For Ti2Al5Ni (P2), the pressure yielding a density of 4.153 g/cm³ to within 0.020 g/cm³ is sought. MACE-MPA-0 calculations with MACE 0.3.16 are used for this purpose. No settings other than 0, 4, 8 and 16 GPa were available for the calculations.

A value of 4.349 g/cm³ results from the initial calculation at 16 GPa.

8 GPa was tried next, because the value so far was too high and pressure raises the density. It gave 4.151 g/cm³. The target of 4.153 g/cm³ is thus met within the tolerance, and no further runs were required.